To find the share of In replaced by Sn at which the distance to the site's neighbours of In4Sb3As (P-43m) comes to 2.83 Å (within 0.01 Å), I ran PET-OMat-S calculations in UPET. As for the grid, it covers 0, 6.25, 12.5 and 25 % and nothing in between, since no other settings could be run.

I began at 25 % and got 2.89 Å. With the first run at the end of the range already too high, the search could only move one way. Running 12.5 % gave 2.87 Å.

Since the change was in the right direction but too small, 6.25 % comes next, with 2.85 Å. Right direction, not far enough. Going further to 0 % gives 2.83 Å. Close enough: the result is within tolerance, and four runs were needed in total.